The goal is a lattice parameter c of 3.7663 Å, within 0.0200 Å, among 8 crystals of space group Cmcm. The candidates are calculated one by one with SOGGA in VASP 6.6.1. The following table lists the mean atomic mass of all candidates, which is already available.

| candidate | mean atomic mass (u) |
|---|---|
| ZrGa2 | 76.9 |
| NbSi | 60.5 |
| ZrSi | 59.7 |
| HfSi | 103.3 |
| ZrPb2 | 168.5 |
| ZrGe2 | 78.8 |
| TiSi | 38.0 |
| ZrSn2 | 109.5 |

For crystals of space group Cmcm, earlier results suggest that the mean atomic mass and the lattice parameter c mostly rise together, so those with a higher mean atomic mass tend to have a larger lattice parameter c. This guides the choice.

A first calculation for TiSi gives a lattice parameter c of 3.5789 Å. Below target. A candidate with a higher mean atomic mass is taken: NbSi, mean atomic mass = 60.5 u, giving 3.7018 Å. The linear estimate from the last two results is a mean atomic mass of about 72.3 u, so we take ZrGa2, whose mean atomic mass of 76.9 u is nearest among those left. It gives 3.7665 Å. With this result the search is complete, as this crystal is the one we set out to find.